## Search over strain along [100] under uniaxial stress for a chosen mean nearest-neighbour distance of CdSnS2 (P4/mmm)

The question is which strain along [100] under uniaxial stress brings the mean nearest-neighbour distance of CdSnS2 (P4/mmm) to 2.767 Å, within 0.001 Å. Each run uses PET-OMAD-S in UPET 0.3.1. Runs can be made at 0, +1, +2 and +3 % and at no other settings.

Run one: 0 %, with 2.774 Å. The first run used the extreme setting and gave a value that is too high, so only settings on one side remain. The next is +1 %, which gives 2.771 Å. A straight line through the last two runs reaches the target at about +2.3 %. The nearest available setting, +2 %, gives 2.768 Å. The result lies within tolerance, and the search is complete after three runs.